For 11 crystals that contain hafnium, the volume per atom is computed one by one with PBE using CP2K, until a value of 14.314 Å³ within 0.400 Å³ is found. For each candidate, the mean atomic mass is available in advance, as shown below.

```
candidate,mean atomic mass (u)
ZrHfTi2O8 (I-4m2),41
Zr2HfTiPb4O12 (Amm2),71
MgHfTiPbO6 (R3m),55
LaHfTaO6 (P312),66
ZrHfSO (P-6m2),79
Sr2HfRuO6 (C2/m),55
HfSiGeSnO8 (P-1),44
ZrHfS4 (I4_1/a),66
Zr2HfTiN4 (Pmm2),58
HfPt2TeSe3S2 (Cm),111
Hf2TaNiSi4 (Pm),89
```

For crystals that contain hafnium, a larger volume per atom has mostly been found together with a higher mean atomic mass in earlier results, and candidates are chosen on this basis.

For Sr2HfRuO6, the first candidate, a volume per atom of 13.189 Å³ is calculated. As the value lies below the target, Zr2HfTiN4 is selected, having a higher mean atomic mass of 58 u. It gives 11.486 Å³. Contrary to the rule of thumb, the result for Zr2HfTiN4 moved away from the target. The mean atomic mass is therefore not a sufficient guide, and the search is continued. Since the result is too low, a higher mean atomic mass is required. The candidate Zr2HfTiPb4O12 (71 u) gives 14.424 Å³. The target, 14.314 Å³, is met by this crystal, which is therefore the one sought.